## Search over biaxial strain in the (110) plane for a chosen band gap in SnO2 (rutile)

At which biaxial strain in the (110) plane does the band gap of SnO2 (rutile) come to 1.21 eV, within 0.04 eV? Calculations with PBEsol in GPAW are used to answer this. Calculations are available only at the following settings: -2, -1, 0, +1 and +2 %.

At 0 %, the first run yields 1.01 eV.

This is too low, and one run does not show which way to move, so a second run is made at +2 %. It gives 0.62 eV.

A linear estimate from the last two runs puts the target at about −1.0 %. The closest setting available is −1 %, and it gives 1.20 eV.

That is close enough to 1.21 eV, and no further runs are made. In total three runs were needed.